**Searching crystals of space group R-3m that contain carbon for a given phonon-limited resistivity at 300 K**

The search covers 14 crystals of space group R-3m that contain carbon. For each candidate, the unnamed code calculates the phonon-limited resistivity at 300 K with PBEsol. The target is 19.4 μΩ cm, with a tolerance of 0.3 μΩ cm. The table below gives the known Drude plasma energy of each candidate. The values are taken from earlier calculations.

| candidate | Drude plasma energy (eV) |
|---|---|
| ZrTiC2 | 3.38 |
| Hf2AlC | 4.13 |
| Ti3C2 | 3.15 |
| ZrHfC2 | 3.31 |
| Hf2BC | 5.66 |
| HfTaC2 | 6.27 |
| Zr3C2 | 3.01 |
| Hf2GaC | 4.47 |
| Sc2C | 2.33 |
| Hf3C2 | 3.43 |
| TaAlC2 | 4.96 |
| Hf2InC | 4.13 |
| TiTaC2 | 6.20 |
| HfTiC2 | 3.56 |

In earlier results for crystals of space group R-3m that contain carbon, the Drude plasma energy and the phonon-limited resistivity at 300 K mostly move in opposite directions. Candidates with a higher Drude plasma energy are therefore expected to have a lower phonon-limited resistivity at 300 K. This guides the choice.

HfTiC2 is calculated first. It gives 14.2 μΩ cm. The value falls short of the target. A crystal with a lower Drude plasma energy is chosen next: Sc2C, at 2.33 eV. It gives 39.3 μΩ cm. From the two latest results, a linear estimate puts the target at a Drude plasma energy of 3.31 eV. The next candidate is ZrHfC2, whose Drude plasma energy is 3.31 eV. The calculation gives 15.3 μΩ cm. Fitting a straight line to the last two results gives a Drude plasma energy of about 3.14 eV. Of the candidates left, Ti3C2 is closest, with 3.15 eV. It yields 17.2 μΩ cm. This result is too low. The next candidate therefore has a lower Drude plasma energy. It is Zr3C2, with a Drude plasma energy of 3.01 eV. Its result is 19.4 μΩ cm. The sought crystal has been found. No further candidates are checked.